Find one of 15 crystals that contain magnesium whose volume per atom is 11.113 Å³, within 0.500 Å³. You compute the candidates one after another using PBE in GPAW. You start from the known mean atomic masses of the candidates, listed below.

```json
[
  {"candidate": "MgZn2HgO4 (P3m1)", "mean atomic mass (u)": 52.5},
  {"candidate": "Li4Mg8Ga3Ag (Pm-3m)", "mean atomic mass (u)": 33.7},
  {"candidate": "Mg3HgF8 (Pmmm)", "mean atomic mass (u)": 35.5},
  {"candidate": "MgSnO3 (R-3)", "mean atomic mass (u)": 38.2},
  {"candidate": "MgCu2S2 (P-4m2)", "mean atomic mass (u)": 43.1},
  {"candidate": "MgIrP2 (R3m)", "mean atomic mass (u)": 69.6},
  {"candidate": "LiMg2Sc3In2 (P-4m2)", "mean atomic mass (u)": 52.5},
  {"candidate": "Ca3MgF8 (Pm-3m)", "mean atomic mass (u)": 24.7},
  {"candidate": "MgO (P6_3/mmc)", "mean atomic mass (u)": 20.2},
  {"candidate": "MgFeCo2 (P4/mmm)", "mean atomic mass (u)": 49.5},
  {"candidate": "LiMgBi (half-Heusler)", "mean atomic mass (u)": 80.1},
  {"candidate": "Mg3Bi (Cu3Au type)", "mean atomic mass (u)": 70.5},
  {"candidate": "SrMgI4 (R-3m)", "mean atomic mass (u)": 103.3},
  {"candidate": "KMg2ScF8 (Cm)", "mean atomic mass (u)": 23.7},
  {"candidate": "MgB2 (P6/mmm)", "mean atomic mass (u)": 15.3}
]
```

Earlier results for crystals that contain magnesium show that a higher mean atomic mass mostly goes with a larger volume per atom. We use this to choose the next candidate.

The search begins with MgZn2HgO4. The calculation yields a volume per atom of 13.594 Å³. That is too high, so the next candidate has a lower mean atomic mass: MgCu2S2, with 43.1 u. It gives 17.708 Å³. Contrary to the rule, MgCu2S2 moves away from the target. So the mean atomic mass is only part of the picture, and the search goes on. Since the value exceeds the target, KMg2ScF8 comes next, with a lower mean atomic mass of 23.7 u. It gives 13.615 Å³. The result lies above the target. You move to a lower mean atomic mass and pick MgB2 (15.3 u), which yields 9.609 Å³. A linear estimate from the last two results points to a mean atomic mass near 18.5 u. The closest remaining candidate is MgO (20.2 u), which yields 11.381 Å³. With 11.381 Å³, MgO is close enough to 11.113 Å³, and you stop after five runs.